This search targets an effective electron mass of 0.311 mₑ (within 0.020 mₑ) among 11 crystals that contain hafnium. I calculate candidates one by one with LDA in GPAW 26.7.0. The geometries come from an earlier relaxation with PBEsol, not from the method used for the properties. The table gives the band gap of every candidate, as obtained in earlier calculations.

| candidate | band gap (eV) |
|---|---|
| HfSnPb4Sb2O13 (Cm) | 1.3 |
| Hf2GeSnO8 (Cmmm) | 1.9 |
| HfSi2SnO8 (Immm) | 2.5 |
| Cs4HfGeCl12 (R-3m) | 2.4 |
| HfCu2HgS4 (I-42m) | 0.6 |
| HfGeO4 (P2_1/c) | 2.5 |
| HfSiGe4N8 (R3m) | 1.9 |
| Hf3SnO8 (I-42m) | 3.6 |
| ZrHfPb2O6 (I4mm) | 2.1 |
| HfGeO4 (Pc) | 3.6 |
| ZrHf3O8 (I-42m) | 4.3 |

Earlier results for crystals that contain hafnium show that those with a larger band gap mostly have a larger effective electron mass. I use this trend to guide the choice of the next candidate.

A first calculation for HfGeO4 (P2_1/c) yields 0.428 mₑ.

The value lies above the target, so I select Hf2GeSnO8, with a smaller band gap of 1.9 eV. I find 0.340 mₑ.

With the result above the target, I move to HfSnPb4Sb2O13, whose band gap of 1.3 eV is smaller. The calculation gives 0.312 mₑ.

This crystal matches the target of 0.311 mₑ within the tolerance, so it is the one I was looking for. The search took three runs.